Which of 10 crystals that contain fluorine has a minimum direct gap of 2.4 eV, within 0.2 eV? The minimum direct gap is calculated for one candidate at a time with PBEsol in GPAW. Earlier calculations provide the formation energy of every candidate. The table shows them.

| candidate | structure | formation energy (eV/atom) |
|---|---|---|
| TiSnF6 | Fm-3m | -2.962 |
| CsTlSnF6 | P3m1 | -2.500 |
| K3ScF6 | Fm-3m | -3.265 |
| BaHgCl2F2 | R-3m | -1.922 |
| Sc2In2P3F3 | C2 | -1.683 |
| K2MgH2F2 | I4/mmm | -1.698 |
| SrCaF4 | P4/mmm | -3.924 |
| Cs2HfF6 | P-3m1 | -3.440 |
| Ba2HF3 | R3m | -3.021 |
| BaMgF4 | R-3m | -3.481 |

Among crystals that contain fluorine, those with a higher formation energy mostly have a smaller minimum direct gap. Earlier results show this. The search uses it. The search starts with CsTlSnF6. The result is 5.0 eV. The result is above the target, so a crystal with a higher formation energy comes next. This is Sc2In2P3F3, with -1.683 eV/atom. Its result is 0.4 eV. The linear estimate from the last two results is a formation energy of about -2.038 eV/atom. Among the remaining candidates, BaHgCl2F2 is nearest, with -1.922 eV/atom. The result is 2.4 eV. This is the crystal sought. The search took three runs.